### Target density for SiGe (P-3m1), varying the strain along [0001] under uniaxial stress

Target: a density of 4.020 g/cm³ for SiGe (P-3m1), within 0.006 g/cm³, to be reached by adjusting the strain along [0001] under uniaxial stress. Runs use PBEsol in GPAW. The settings open to us are limited to -4.5, -3, -1.5 and 0 %.

The first run, at -1.5 %, gives 3.945 g/cm³. Stretching a crystal usually lowers its density. With the current value too low, that points to -4.5 %, which gives 4.019 g/cm³. The search ends with this run, as the result lies within the tolerance.